We search 12 crystals of three elements for one with a Young's modulus of 188.7 GPa within 10.0 GPa, calculating the Young's modulus with PET-OMat-S in UPET 0.3.1 for one candidate at a time.

We collect the mean nearest-neighbour distance of the candidates, taken from earlier calculations, in the following table.

```
candidate  structure  mean nearest-neighbour distance (Å)
Zr2InTe3       P-3m1                                 3.00
Co5Si3Ge2       C2/m                                 2.36
Y3ScAu4        Im-3m                                 3.08
Pd6Si2Ge       P-62m                                 2.49
SiSn6Pb5          P1                                 2.84
Ti2PN           R-3m                                 2.24
Nb6C5N          C2/m                                 2.21
ZnAl3Pt12     P4/mmm                                 2.75
CoCuSn4       P4/mmm                                 2.72
TaNbN2          Pmma                                 2.22
ScNbSn2       Pmn2_1                                 2.85
La2BiSb         R-3m                                 3.29
```

Among crystals of three elements, a larger mean nearest-neighbour distance mostly goes with a lower Young's modulus in earlier results. We use this trend to choose the next candidate.

The search begins with Y3ScAu4, which yields 70.7 GPa.

This is too low, so we turn to a crystal with a smaller mean nearest-neighbour distance: ZnAl3Pt12, with 2.75 Å, gives 188.7 GPa.

This crystal meets the requirement, and no further candidates need checking.